Reaching a wanted work function in ZrSnTe4 (single layer) by adjusting the biaxial strain in its plane

We now ask at which biaxial strain in its plane the work function of ZrSnTe4 (single layer) reaches 5.44 eV, to within 0.01 eV, and we answer this with calculations using PBEsol in GPAW 26.7.0. In answering this, we are restricted to the settings at which a run can be made, namely 0, +0.8, +1.6 and +3.2 %.

Our first run is made at +0.8 % and returns 5.27 eV. Since the result is too low and one point does not reveal the direction, we try 0 % next and obtain 5.20 eV. A linear estimate from the last two runs places the target near +2.74 %. The nearest setting we can use is +3.2 %, and there the calculation gives 5.44 eV. This meets the target of 5.44 eV within the tolerance, which brings the search to an end.